# Minimum optical phonon frequency of crystals of space group P-4m2 that contain phosphorus: search for a target value

Among 11 crystals of space group P-4m2 that contain phosphorus, one with a minimum optical phonon frequency of 201.3 cm⁻¹, to within 2.0 cm⁻¹, is sought. Each candidate is calculated in turn with PBEsol in VASP. Earlier calculations give the bulk modulus for every candidate, as listed below.

| candidate | bulk modulus (GPa) |
|---|---|
| AlGa3P4 | 85.3 |
| AlIn3P4 | 71.5 |
| Al4AsP3 | 83.1 |
| B2SbP | 131.9 |
| Al3CuP2S2 | 88.5 |
| CdSnP2 | 65.0 |
| Al2Ga3InP6 | 82.1 |
| In3CuP2Te2 | 57.7 |
| Al2Ga2Sb3P | 58.2 |
| In4AsP3 | 63.9 |
| Ga4AsP3 | 81.4 |

Among crystals of space group P-4m2 that contain phosphorus, a higher bulk modulus has mostly gone with a higher minimum optical phonon frequency in earlier results. The search uses this to pick the next candidate.

The search starts with Al3CuP2S2, which gives 71.8 cm⁻¹. With the value too low, the next candidate is B2SbP, with a higher bulk modulus (131.9 GPa). It yields 200.4 cm⁻¹. This is the crystal that was looked for, and the search ends.